### Density of states near the Fermi level among crystals that contain niobium

Question: which of 12 crystals that contain niobium has a density of states near the Fermi level of 0.603 states/eV per atom, within 0.020 states/eV per atom? The density of states near the Fermi level is calculated with r2SCAN+rVV10 in the unnamed code, one candidate at a time.

Earlier calculations give the mean nearest-neighbour distance of each candidate:

| candidate | structure | mean nearest-neighbour distance (Å) |
|---|---|---|
| TaNbPdSe6 | Cm | 2.527 |
| SrLaNb2O6 | I-42m | 2.150 |
| ZrNbTe2S2 | P-6m2 | 2.702 |
| NbRu3 | P6_3/mmc | 2.694 |
| NbWTe4 | P-6m2 | 2.762 |
| NbMoSe4 | Cm | 2.548 |
| Nb4WCN4 | R3m | 2.170 |
| TiNbSe | P4/nmm | 2.651 |
| NbMoS4 | P-6m2 | 2.439 |
| NbSe2 | CdI2 type | 2.602 |
| NbMoS4 | Cm | 2.422 |
| NbSnS4 | P-3m1 | 2.521 |

For crystals that contain niobium, a larger mean nearest-neighbour distance mostly goes with a higher density of states near the Fermi level. We use this to pick the next candidate.

NbMoSe4 is calculated first. It gives 0.516 states/eV per atom.

Too low. Next comes a crystal with a larger mean nearest-neighbour distance, NbSe2 (2.602 Å). Result: 0.595 states/eV per atom.

The result is within the tolerance. The search ends with this crystal.